**Finding the share of O replaced by S that gives Li2O (antifluorite) a wanted density**

Using PBEsol in VASP 6.6.1, the density of Li2O (antifluorite) is calculated at several values of the share of O replaced by S until it comes to 1.923 g/cm³, within 0.020 g/cm³. Only the following settings can be run: 0, 25, 50, 75 and 100 %.

Starting at 50 %, the value comes out as 1.839 g/cm³. The result lies below the target. To find the direction, a second point is calculated at 100 %. It gives 1.688 g/cm³.

From the last two results, a straight line meets the target at roughly 22 %. The run at 25 %, the closest available, gives 1.927 g/cm³. With this, the target 1.923 g/cm³ is met within the tolerance. The search is complete.